To identify which of 10 crystals that contain oxygen has an onset of strong absorption of 5.63 eV within 0.10 eV, we compute the onset of strong absorption of individual candidates sequentially with SCAN in VASP. The minimum direct gap of each candidate, known from earlier calculations, is listed below.

| candidate | structure | minimum direct gap (eV) |
|---|---|---|
| LiNbO3 | P4mm | 2.98 |
| AgNbO3 | P4mm | 1.95 |
| BaTa2Bi2O9 | I4/mmm | 2.80 |
| Ba2SnO4 | I4/mmm | 3.72 |
| BaHfAs2O8 | P-3m1 | 4.55 |
| BaHfSb2O8 | P-3m1 | 3.06 |
| LaTaSn2O6 | Fm-3m | 1.51 |
| Ba3SnO4 | Amm2 | 2.70 |
| BaHfP2O8 | P-3m1 | 5.23 |
| BaHfN2O8 | P-3m1 | 3.70 |

For crystals that contain oxygen, prior data suggest that the minimum direct gap and the onset of strong absorption rise together: a larger minimum direct gap mostly coincides with a higher onset of strong absorption. This relation is used to guide the search. The first candidate is LaTaSn2O6, with a calculated onset of strong absorption of 2.80 eV. The result being too low, the search proceeds to BaHfAs2O8, whose minimum direct gap of 4.55 eV is larger. It returns 5.68 eV. This crystal is therefore the one sought, and the search ends after two runs.